Using PBE+D3(BJ) in GPAW, we calculate the mean nearest-neighbour distance of 14 crystals of four elements one at a time until one comes to 2.59 Å, within 0.02 Å.

For each candidate the mean atomic mass is known in advance, as shown in the following table.

| candidate | structure | mean atomic mass (u) |
|---|---|---|
| Nb3VTe4Se4 | P3m1 | 96.3 |
| Li2AlGaI8 | I-42m | 93.8 |
| Sn4Te3Se3S2 | P3m1 | 96.6 |
| BiSb3Te5Se | Cm | 129.1 |
| NbSnSe2S2 | P3m1 | 72.3 |
| HfMoTeS3 | P3m1 | 83.0 |
| GaSbTeSe2 | Cm | 95.4 |
| NbReSn2S8 | Pmm2 | 64.4 |
| W4As3Te2Br3 | Pm | 121.3 |
| TaMoN2Cl2 | P-6m2 | 62.6 |
| GaIn3Te2Se2 | P3m1 | 103.4 |
| Bi4Te3Se2S | Pm | 140.9 |
| Mo4TeSe3S4 | P3m1 | 73.0 |
| NbBiTe3Se | Pmn2_1 | 127.3 |

Among crystals of four elements, a higher mean atomic mass has mostly gone together with a larger mean nearest-neighbour distance in earlier results, and we use this to choose. Our first choice is Bi4Te3Se2S. Its mean nearest-neighbour distance is 2.91 Å. Too high. The next candidate, Sn4Te3Se3S2, has a lower mean atomic mass (96.6 u) and gives 2.77 Å. That is too high, so next we take a crystal with a lower mean atomic mass: NbSnSe2S2, whose mean atomic mass is 72.3 u. It gives 2.58 Å. This result is within the tolerance of the target value, so the search stops, having needed three runs.